**Search over strain along [0001] under uniaxial stress for the minimum direct gap of CrSi2 (P6_222)**

At which strain along [0001] under uniaxial stress does the minimum direct gap of CrSi2 (P6_222) reach 0.712 eV, within 0.006 eV? Calculations with G0W0@PBE in VASP answer this. Structure relaxation was done with PBEsol prior to the calculations listed here. Values are available at 0, +1, +2 and +3 %. Other settings have no entries.

Run 1 is at 0 %. The result is 0.677 eV.

At the end setting of the first run, the value was too low. So the search can only move one way. +1 % comes next, with a result of 0.715 eV.

The target is met within the tolerance. The search ends after two runs.

An interpolation between the runs gives exactly 0.712 eV at about +0.92 %.